One at a time, 12 chlorine-doped crystals are examined with SevenNet-l3i5 in SevenNet to find a crystal whose substitution energy comes to 3.89 eV, within 0.20 eV.

Each candidate's distance to the site's neighbours is known from earlier work of this kind and is shown in the following table.

| candidate | crystal structure | defect | mean distance to neighbours (Å) |
|---|---|---|---|
| LaTe | rock salt | Cl-doped, cell of 32 atoms | 3.092 |
| ZrHf3O8 | P2/m | Cl-doped, cell of 24 atoms | 2.547 |
| LaHO | P4/nmm | Cl-doped, cell of 24 atoms | 2.874 |
| AlAgO2 | P6_3/mmc | Cl-doped, cell of 32 atoms | 2.339 |
| Ca3PbF8 | Cmmm | Cl-doped, cell of 24 atoms | 2.903 |
| ZrHfSi2O8 | I-4 | Cl-doped, cell of 24 atoms | 2.382 |
| AlF3 | R-3c | Cl-doped, cell of 32 atoms | 2.164 |
| MgSn2PbO6 | R3 | Cl-doped, cell of 30 atoms | 2.672 |
| Cd2HgSe3 | I-4m2 | Cl-doped, cell of 30 atoms | 2.848 |
| KLaTi2O6 | P4/mmm | Cl-doped, cell of 40 atoms | 2.325 |
| Pb3SeS2 | I4/mmm | Cl-doped, cell of 30 atoms | 3.205 |
| Na6ZnSe4 | P6_3mc | Cl-doped, cell of 44 atoms | 2.901 |

Among chlorine-doped crystals, previous calculations indicate that a larger distance to the site's neighbours usually goes with a lower substitution energy. This trend informs which candidate to examine next.

Beginning with Cl-doped Pb3SeS2, the substitution energy is found to be -0.77 eV. With the value below the target, Cl-doped ZrHfSi2O8 is chosen for its smaller distance to the site's neighbours of 2.382 Å. Its result is 4.40 eV. A linear estimate from the last two results gives a distance to the site's neighbours of about 2.463 Å. Cl-doped ZrHf3O8 is nearest among those left. Its distance to the site's neighbours is 2.547 Å, and it gives 3.91 eV. The result identifies this crystal as the one sought, which concludes the search.